The task is to find the biaxial strain in the (0001) plane at which AlGaIn2N4 (P3m1) has a mean nearest-neighbour distance of 1.990 Å, to within 0.001 Å. The mean nearest-neighbour distance is calculated with PBEsol in VASP. Calculations can only be carried out at the following settings: -1, -0.5, 0, +0.5 and +1 %.

The first run, at 0 %, gives 1.993 Å. It is known that stretching a crystal usually moves its atoms apart. Since the value so far is too high, this points the search toward -0.5 %, and that setting gives 1.990 Å. This is within the tolerance of the target, so the search ends here.